At which pressure does the mean nearest-neighbour distance of Al3CoNiCu (Cmcm) reach 2.4047 Å, within 0.0020 Å? Calculations with PBEsol in the unnamed plane-wave code answer this. The choice of setting is restricted to 0, 3, 6 and 9 GPa.

A first run at 0 GPa yields 2.4303 Å. The current value is too high. It is known that pressure usually brings the atoms closer together, so the search moves to 3 GPa and obtains 2.4175 Å.

The last two runs, joined by a straight line, reach the target at about 6.0 GPa. The run at 6 GPa, the nearest setting, yields 2.4055 Å. This meets the target within the tolerance, and no further runs are needed.

The runs above are tabulated in the order made.

```
pressure (GPa)  mean nearest-neighbour distance (Å)
0                                            2.4303
3                                            2.4175
6                                            2.4055
```